At which pressure does Hf3Al3C5 (P6_3/mmc) have a lattice parameter a of 3.2999 Å, within 0.0010 Å? This is determined with SevenNet-0 calculations in SevenNet 0.13.0. Runs are possible only at 0, 2, 4 and 6 GPa.

At 0 GPa, the result is 3.3277 Å. The current value is too high, and pressure usually shortens the lattice parameters. The search therefore moves to 2 GPa. The result there is 3.3179 Å. From a straight line through the last two points, the target lies near 5.7 GPa. At 6 GPa, the nearest setting, the result is 3.2996 Å. The result lies within the tolerance, and no further runs are needed.